### Searching among films with (110) faces that contain arsenic for a target work function

Which of these 13 films with (110) faces that contain arsenic has a work function of 4.514 eV, within 0.020 eV? To answer that, the candidates were calculated one at a time with PBE in VASP 6.6.1.

From earlier calculations, the mean nearest-neighbour distance of each candidate is already known:

```json
[
  {"candidate": "MoAsP(110)", "crystal structure": "Cmc2_1", "film": "12.4 Å", "mean nearest-neighbour distance (Å)": 2.38},
  {"candidate": "Ga5As3N2(110)", "crystal structure": "–", "film": "10 Å, N at the surface", "mean nearest-neighbour distance (Å)": 2.21},
  {"candidate": "Al5As3N2(110)", "crystal structure": "–", "film": "10 Å, N at the surface", "mean nearest-neighbour distance (Å)": 2.17},
  {"candidate": "In3As2N(110)", "crystal structure": "–", "film": "13 Å, N at the surface", "mean nearest-neighbour distance (Å)": 2.43},
  {"candidate": "BAs(110)", "crystal structure": "zinc blende", "film": "5.1 Å", "mean nearest-neighbour distance (Å)": 2.06},
  {"candidate": "AlBAs2(110)", "crystal structure": "C2/m", "film": "7.0 Å", "mean nearest-neighbour distance (Å)": 2.07},
  {"candidate": "LaAs(110)", "crystal structure": "rock salt", "film": "10.9 Å", "mean nearest-neighbour distance (Å)": 3.02},
  {"candidate": "TaAs2(110)", "crystal structure": "C2/m", "film": "9.5 Å", "mean nearest-neighbour distance (Å)": 2.62},
  {"candidate": "MoAs(110)", "crystal structure": "Pnma", "film": "8.9 Å", "mean nearest-neighbour distance (Å)": 2.48},
  {"candidate": "In5As3N2(110)", "crystal structure": "–", "film": "11 Å, N at the surface", "mean nearest-neighbour distance (Å)": 2.40},
  {"candidate": "NiAs2(110)", "crystal structure": "fluorite", "film": "8.3 Å", "mean nearest-neighbour distance (Å)": 2.43},
  {"candidate": "Ga2AsP(110)", "crystal structure": "C2/m", "film": "7.6 Å", "mean nearest-neighbour distance (Å)": 2.38},
  {"candidate": "RuOsAs4(110)", "crystal structure": "P2/m", "film": "10.6 Å", "mean nearest-neighbour distance (Å)": 2.43}
]
```

For films with (110) faces that contain arsenic, earlier results suggest a trend: the mean nearest-neighbour distance and the work function tend to move in opposite directions, so those with a larger mean nearest-neighbour distance mostly have a smaller work function. This guides which one to pick.

1. I started with NiAs2(110), which gives 4.685 eV.
2. That is too high, so the next candidate should have a larger mean nearest-neighbour distance: MoAs(110), with a mean nearest-neighbour distance of 2.48 Å. It gives 4.518 eV.

That is close enough to 4.514 eV, so the search stops with this crystal.